We search 9 crystals that contain boron for a formation energy of −0.35 eV/atom, within 0.02 eV/atom, calculating one candidate at a time with PBE in VASP. The table lists the volume per atom of every candidate, taken from earlier calculations.

```
candidate,volume per atom (Å³)
Pr2Ni17B3 (R-3m),12.2
VMnB3 (Cmcm),8.0
CoMo3BC2 (Cmcm),10.0
AlInB2As4 (R3m),19.9
Tm5V21B4 (P6/mmm),15.2
Pr2Mn2OsB5 (C2),13.5
Fe2CoNiB4 (Pm),7.9
Cr3W3B (Fd-3m),12.9
LaFe4B4 (P4_2/n),10.7
```

Among crystals that contain boron, a larger volume per atom mostly goes with a higher formation energy, according to earlier results. This guides our next pick.

Our first choice, CoMo3BC2, yields 0.05 eV/atom. That is too high, so we turn to a crystal with a smaller volume per atom: Fe2CoNiB4, with 7.9 Å³. It gives −0.35 eV/atom. Fe2CoNiB4 meets the target with −0.35 eV/atom, after two runs.